## Determination of the pressure at which AgPtRu2 (P3m1) attains a specified volume per atom

This entry determines, by calculations with r2SCAN in VASP, the pressure that brings the volume per atom of AgPtRu2 (P3m1) to 14.2 Å³ within 0.1 Å³. Runs can be performed only at 0, 4, 8 and 12 GPa.

The first calculation, at 0 GPa, yields 14.9 Å³. It is known that pressure lowers the volume per atom. With the current value too high, the appropriate next setting is therefore 8 GPa, giving 14.4 Å³. Drawing a straight line through the two latest results gives roughly 11.2 GPa. The run is made at 12 GPa, the nearest available, and returns 14.2 Å³. The result meets the target within the tolerance, and the search stops here, after three runs.